Among 9 crystals that contain iron, we searched for one with a net spin moment per atom of 0.44 μB to within 0.06 μB. Each candidate was calculated in turn with PBEsol as implemented in SIESTA 5.4.2. Earlier calculations provide the density of states near the Fermi level for every candidate. These values are given in the following table.

\begin{tabular}{lr}
\hline
candidate & DOS within 0.2 eV of the Fermi level (states/eV per atom) \\
\hline
Fe2N3 (P-3m1) & 0.4 \\
FePtB2 (I-4m2) & 0.6 \\
La2ScFeSe6 (Fm-3m) & 0.5 \\
Ba2TaFeO6 (P4/mmm) & 0.2 \\
MnFeCo6 (P4/mmm) & 1.7 \\
VFeO4 (Cmmm) & 0.7 \\
Y2Fe2S3O3 (P-4m2) & 0.7 \\
MnFe2Co (Pmmm) & 0.9 \\
FeCo2Pt (Pmm2) & 0.9 \\
\hline
\end{tabular}

The search is guided by a trend seen in earlier results for crystals that contain iron. In these, a higher density of states near the Fermi level is mostly accompanied by a larger net spin moment per atom. The first calculation, for MnFeCo6, gave 1.18 μB. The value was too high. The next candidate, FeCo2Pt, has a lower density of states near the Fermi level of 0.9 states/eV per atom, and it gave 1.58 μB. FeCo2Pt did not follow the rule of thumb, since its result lay further from the target. The density of states near the Fermi level is thus only a partial guide. To lower the result, the next candidate needed a lower density of states near the Fermi level. Ba2TaFeO6, with 0.2 states/eV per atom, gave 0.41 μB. It is therefore the crystal that was looked for. The search required three runs.